## Searching crystals that contain gallium for a wanted minimum direct gap

We search 9 crystals that contain gallium for a minimum direct gap of 1.568 eV, within 0.090 eV, calculating one candidate after another with G0W0@PBE as implemented in VASP. The crystal structures had been relaxed beforehand with PBEsol. Each candidate's mean atomic mass is known in advance, as the following table shows.

\begin{tabular}{lrr}
\hline
candidate & structure & mean atomic mass (u) \\
\hline
AlGaIn2N4 & Cm & 47.8 \\
Y2GaInN4 & P2/m & 52.3 \\
Al4GaInP6 & C222 & 39.9 \\
Al2Ga4AsP5 & Pmm2 & 46.9 \\
Ga2CS & R3m & 45.9 \\
AlGa2N3 & P6\_3mc & 34.7 \\
GaInP2 & R3m & 61.6 \\
ScGa2N3 & P3m1 & 37.7 \\
Ga3AlN4 & P3m1 & 36.5 \\
\hline
\end{tabular}

Among crystals that contain gallium, earlier results indicate that the mean atomic mass and the minimum direct gap tend to move in opposite directions. This is used to guide the choice.

We begin with ScGa2N3, whose minimum direct gap comes out as 3.100 eV.

The last result is too high, which points to a crystal with a higher mean atomic mass. For Y2GaInN4, with 52.3 u, we get 2.544 eV.

With the result above the target, we try GaInP2, whose mean atomic mass of 61.6 u is higher. Its result is 1.463 eV.

No untried candidate has a mean atomic mass between 52.3 u and 61.6 u, which is where the results so far and the search rule place the wanted crystal. The search therefore ends here without a hit, with GaInP2 closest at 1.463 eV.